Among 8 films with (11-20) faces that contain iridium, we look for one whose surface energy equals 2.592 J/m², within 0.040 J/m², calculating one candidate after another with PBEsol in VASP 6.6.1.

Earlier calculations give the mean nearest-neighbour distance of each candidate, as listed below.

| candidate | crystal structure | film | mean nearest-neighbour distance (Å) |
|---|---|---|---|
| PtIr(11-20) | R-3m | 5.5 Å | 2.568 |
| NiPd2IrSi2(11-20) | P3m1 | 5.9 Å | 2.347 |
| CuIr(11-20) | WC type | 4.0 Å | 2.469 |
| CoIrSi4(11-20) | R-3m | 3.9 Å | 2.275 |
| PdIr(11-20) | R-3m | 9.5 Å | 2.636 |
| Al3Ir(11-20) | R-3m | 4.3 Å | 2.586 |
| IrRuSi4(11-20) | R-3m | 7.6 Å | 2.397 |
| IrRu(11-20) | WC type | 8.1 Å | 2.569 |

The search draws on earlier results for films with (11-20) faces that contain iridium, which show that a larger mean nearest-neighbour distance mostly comes with a higher surface energy. The first candidate is IrRuSi4(11-20), with a surface energy of 1.584 J/m². The result lies below the target. We move to a larger mean nearest-neighbour distance and take IrRu(11-20) (2.569 Å), which yields 3.753 J/m². The last two results suggest, by a linear estimate, a mean nearest-neighbour distance of about 2.477 Å, so the next candidate is CuIr(11-20) (2.469 Å). Its result is 2.569 J/m². The search therefore ends with this crystal as the one sought.